## The strain along [0001] under uniaxial stress that gives TiSiC2 (P6_3mc) a chosen volume per atom

The target is a volume per atom of 11.65 Å³ for TiSiC2 (P6_3mc), within 0.01 Å³. The setting to vary is strain along [0001] under uniaxial stress. Each run uses MACE-MPA-0 in MACE. The settings at which a calculation may be performed are restricted to -1.6, -0.8, 0, +0.8 and +1.6 %.

Start at 0 %. The result is 11.57 Å³. So far the result was too low. It is known that stretching a crystal usually gives it more volume. That pointed to +0.8 % as the next setting. The run gave 11.61 Å³.

Draw a straight line through the last two results. It meets the target near +1.60 %. The closest setting is +1.6 %, which gives 11.65 Å³. This is within the tolerance. The search ends here.